The task: find the thickness of a film with (111) faces at which Cu2O (Pn-3m) has a band gap of 2.04 eV, to within 0.01 eV. We compute with HSEsol in VASP. We take the crystal structures from an earlier relaxation with PBEsol. Runs are possible at 4.9, 7.3, 9.8 and 12.2 Å, and at no other setting.

At 9.8 Å, the first calculation yields 1.90 eV. Since the value is too low and the direction unknown, we add a run at 7.3 Å. It returns 1.99 eV. We continue in the same direction to 4.9 Å and get 2.04 eV. The result meets the target 2.04 eV within the tolerance, and we stop here after three runs.